### Searching crystals that contain bismuth for a given maximum zone-centre phonon frequency without LO shift

Using PET-OMAD-S calculations in UPET, one crystal at a time, we look among 8 crystals that contain bismuth for a maximum zone-centre phonon frequency without LO shift of 207 cm⁻¹, within 20 cm⁻¹.

For each candidate, the volume per atom has been calculated before, and we gather these values in the table below.

```
candidate	structure	volume per atom (Å³)
InAuBi	half-Heusler	25.9
ScBiH6	Fm-3m	16.7
SrBiAsO6	P312	14.3
BiSb3Te4Se2	Cm	30.5
Re3Bi2S3	P-62m	19.0
RbBiO3	cubic perovskite	15.4
TlBiSe2	R-3m	28.6
Ag3AuBi3Sb	Pmm2	24.3
```

For crystals that contain bismuth, earlier results indicate that volume per atom and maximum zone-centre phonon frequency without LO shift mostly run against each other. A larger volume per atom tends to mean a smaller value of maximum zone-centre phonon frequency without LO shift, and we let this steer the search.

For RbBiO3, our first candidate, the result is 494 cm⁻¹. This is too high, so we turn to a crystal with a larger volume per atom: Re3Bi2S3, whose volume per atom is 19.0 Å³. It gives 403 cm⁻¹. From a linear estimate through the last two results, the target should lie at a volume per atom near 26.8 Å³. Of the candidates still open, InAuBi at 25.9 Å³ is nearest. It gives 98 cm⁻¹. The straight line through the two latest results meets the target at a volume per atom of about 23.4 Å³. Among the remaining crystals Ag3AuBi3Sb, with 24.3 Å³, is closest, and its result is 131 cm⁻¹. We now check whether any candidate remains worth computing. The results collected so far, interpreted through the rule that guided the search, indicate that the wanted crystal has a volume per atom between 19.0 Å³ and 24.3 Å³. Among the untried candidates there is none with a volume per atom in that range, so the search for 207 cm⁻¹ ends here after four runs. The closest value we reached was 131 cm⁻¹, belonging to Ag3AuBi3Sb.